Finding the biaxial strain in the (100) plane that gives YbScSi2 (Amm2) a chosen density

Calculations with MACE-MPA-0 in MACE 0.3.16 seek the biaxial strain in the (100) plane at which the density of YbScSi2 (Amm2) equals 5.55 g/cm³, within 0.01 g/cm³. Runs can be made at -0.75, 0, +0.75 and +1.5 % only.

At 0 %, the first result is 5.62 g/cm³. The result so far was too high. Since stretching a crystal usually lowers its density, the next run used +1.5 %. It gave 5.50 g/cm³. By a linear estimate, the target lies at about +0.88 %. The run is made at +0.75 %, the nearest possible setting. It yields 5.56 g/cm³. The value is within the tolerance of the target, so the search stopped.